Setting the minimum direct gap of AlBN2 (P3m1) by way of the thickness of a film with (11-20) faces

The target for AlBN2 (P3m1) is a minimum direct gap of 3.216 eV, within 0.030 eV. The setting to find is the thickness of a film with (11-20) faces, and HSE06@PBE calculations in GPAW are used for it. The crystal structures were relaxed beforehand with PBE. Calculations can be done at 4.3, 5.7, 7.2 and 8.6 Å and at no other setting.

At 8.6 Å, the result is 3.895 eV. Too high on the first run, at the edge of the range. Only one direction is left to search. With 7.2 Å, the result is 3.659 eV. The last step helped but fell short, so we go on to 5.7 Å, which gives 3.526 eV. That was the right way, though not far enough. A run further on, at 4.3 Å, gives 3.214 eV. Good enough. The search is finished.

Every calculation mentioned above appears below, in running order.

```
thickness (Å)  minimum direct gap (eV)
8.6                              3.895
7.2                              3.659
5.7                              3.526
4.3                              3.214
```